Take HfSn3O8 (Pmmm). Which biaxial strain in the (010) plane gives it a density of 7.24 g/cm³, to within 0.03 g/cm³? We'll find out by running PET-OMat-S in UPET. Runs are possible at 0, +1.5, +3 and +4.5 %. That's the full list.

At +4.5 %, the result is 6.74 g/cm³. That's our starting point. The last value was too low. We know stretching a crystal usually lowers its density. That tells us the side to search. +1.5 % is next, and it gives 7.07 g/cm³. Put a straight line through those two points. The target sits at roughly 0.0 %. We run 0 %, the nearest setting, and get 7.24 g/cm³. This one is within the tolerance. So we are finished. It took three runs.

Here are all the runs, in the order we made them.

```
strain (%)  density (g/cm³)
4.5                    6.74
1.5                    7.07
0                      7.24
```